Goal: find the pressure at which the lattice parameter a of ReMoS4 (P-6m2) reaches 3.1366 Å, within 0.0010 Å. Calculated with PBE+D3(BJ) in VASP. We can compute at 0, 0.5, 1, 1.5 and 2 GPa and at no other settings.

At 0 GPa the value is 3.1399 Å. The result is too high. From physics, pressure usually shortens the lattice parameters. So the search goes to 0.5 GPa. It gives 3.1336 Å. No setting meets the target. The target of 3.1366 Å lies between the results for 0 GPa and 0.5 GPa. Neither result is within the tolerance. The closest is 0.5 GPa, with 3.1336 Å. A straight line between the two results reaches 3.1366 Å at about 0.26 GPa.